**Searching crystals of four elements for a target band gap**

Here 11 crystals of four elements are checked one at a time for a band gap of 3.32 eV, to within 0.20 eV, using revPBE in VASP. The geometries used here had been relaxed with PBEsol first.

The candidates and their known mean atomic mass are as follows.

```
candidate          mean atomic mass (u)
Al2SiGeO7 (Cm)                       24
Sc2GaIn2N5 (R3m)                     46
Li2FeCoO4 (R-3m)                     24
AlGaInAs3 (Pm)                       73
LaYCu2Sb4 (P4mm)                    105
YNbSN2 (P-6m2)                       48
ZrTi2PdSi4 (Pm)                      51
Ga2SiGeO7 (Cm)                       32
CaLi2SiO4 (I-42m)                    18
Al4SnPbO8 (Pm)                       40
SnPb2TeS2 (Imm2)                    121
```

We can use a trend seen before in crystals of four elements: a higher mean atomic mass mostly comes with a smaller band gap. It points to the next candidate.

Candidate one is SnPb2TeS2, which gives 0.00 eV. The result is too low. We move to AlGaInAs3, whose mean atomic mass is lower at 73 u, and get 0.51 eV. The last result sits below the target. Next comes Al2SiGeO7, with its lower mean atomic mass of 24 u, and it gives 3.83 eV. By a linear estimate, the target needs a mean atomic mass of about 32 u. Among the remaining crystals, Ga2SiGeO7 is closest at 32 u. Its result is 3.22 eV. This is the one. No further candidates are needed.